**Adjustment of share of Sb replaced by As to a target density in Al3GaSb3P (Amm2)**

We determine the share of Sb replaced by As for which the density of Al3GaSb3P (Amm2) comes to 3.862 g/cm³, within 0.020 g/cm³, by a sequence of calculations with PBE in Quantum ESPRESSO. At settings other than 0, 33.3, 66.7 and 100 %, no runs could be done.

The calculation at 33.3 % serves as a starting point and gives 4.004 g/cm³. The result exceeds the target, and one run alone does not show which way the setting should change. A second run at 100 % gives 3.693 g/cm³. By a linear estimate based on the last two runs, the target lies at about 64 %. The next run is therefore at 66.7 %, with the result 3.864 g/cm³. Since this value satisfies the tolerance, the search terminates after three runs.

The following table records each run in the sequence in which it was made.

| share replaced (%) | density (g/cm³) |
|---|---|
| 33.3 | 4.004 |
| 100 | 3.693 |
| 66.7 | 3.864 |